The question is at which thickness of a film with (100) faces the mean nearest-neighbour distance of AlCu (C2/m) reaches 2.5853 Å, within 0.0010 Å. Calculations with PBE in GPAW 26.7.0 provide the answer. Only the settings 4.3, 8.6, 12.9 and 17.3 Å can be examined, as the runs are restricted to these values.

The first calculation, at 17.3 Å, gives 2.5821 Å. With the first run placed at one end of the range of settings and its result too low, the remaining candidates all lay on one side, and the following run, at 12.9 Å, gave 2.5854 Å. That result falls within the tolerance, which brought the search to an end.